### Finding a wanted density of states near the Fermi level among films that contain germanium

Here we go through 13 films that contain germanium, calculating the density of states near the Fermi level of one at a time with PBEsol in CP2K, until one reaches 0.211 states/eV per atom within 0.020 states/eV per atom.

Earlier calculations give the mean nearest-neighbour distance for every candidate, as listed here.

| candidate | crystal structure | film | mean nearest-neighbour distance (Å) |
|---|---|---|---|
| Ir3SiGe2(001) | – | 9 Å, Si at the surface | 2.4235 |
| TaGe2(0001) | P6_222 | 11.2 Å | 2.6174 |
| GeSb2Te2Se2(10-11) | R-3m | 7.1 Å | 2.6989 |
| TiGe2(001) | Fddd | 10.9 Å | 2.6328 |
| PtIrGe2(100) | Pmn2_1 | 7.4 Å | 2.4637 |
| Pd2SiGe(100) | Pmn2_1 | 7.0 Å | 2.4227 |
| Ge2Sn3Sb5(100) | – | 15 Å, Ge at the surface | 2.9685 |
| Cu2GeSe2S(010) | Imm2 | 11.5 Å | 2.2847 |
| LaAl2Ge2(11-20) | – | 8 Å, La at the surface | 2.6576 |
| NiPdSiGe(110) | Pmm2 | 9.3 Å | 2.4072 |
| IrGe(001) | – | 9 Å, Ge at the surface | 2.4692 |
| HfNiGe2(100) | Pmn2_1 | 7.8 Å | 2.4821 |
| YGe(010) | Cmcm | 21.5 Å | 2.8345 |

Earlier work on films that contain germanium shows that their densities of states near the Fermi level mostly grow with their mean nearest-neighbour distances, so the mean nearest-neighbour distance of a candidate is a fair guide to its density of states near the Fermi level.

The first candidate is Ir3SiGe2(001), and its density of states near the Fermi level comes out as 0.363 states/eV per atom. Since the value is too high, we move to Cu2GeSe2S(010), which has a smaller mean nearest-neighbour distance (2.2847 Å). The result is 0.213 states/eV per atom. This crystal meets the target of 0.211 states/eV per atom, so the search stops after two runs.